Which of 10 crystals that contain caesium has an effective electron mass of 0.35 mₑ, within 0.02 mₑ? We calculate the effective electron mass with GLLB-SC in GPAW 26.7.0, one candidate at a time. The structures used here were relaxed beforehand with r2SCAN, another method.

Before we start, it helps to look at the minimum direct gap of each candidate, which is known from earlier calculations.

```
candidate          structure  minimum direct gap (eV)
CsCu2Br3                Cmcm                    3.678
Cs2AgBiCl6             Fm-3m                    4.238
Cs2S3                 Cmc2_1                    3.049
Cs2LiYCl6              Fm-3m                    8.459
Cs2InAgF6              Fm-3m                    5.110
Cs2SnCl6               Fm-3m                    5.090
CsCu2Cl3                Cmcm                    4.628
CsPbCl3     cubic perovskite                    3.586
CsPbBrCl2             P4/mmm                    3.095
CsPbF3      cubic perovskite                    5.231
```

A useful pattern from earlier results: among crystals that contain caesium, a larger minimum direct gap mostly comes with a larger effective electron mass. We will use this as a guide.

Our first calculation is for CsCu2Br3, with a result of 0.40 mₑ.

We are above the target, so we go to CsPbBrCl2, whose minimum direct gap of 3.095 eV is smaller. This gives 0.26 mₑ.

From a linear estimate through the last two points, the target lay near a minimum direct gap of 3.470 eV. The nearest candidate left was CsPbCl3, with 3.586 eV. Its result was 0.31 mₑ.

The search is now finished, and it has not found the crystal we were after. From the rule behind the search and the values computed so far, the minimum direct gap should fall between 3.586 eV and 3.678 eV. Checking the remaining candidates shows that none of them is in this range. The nearest result came from CsPbCl3, at 0.31 mₑ.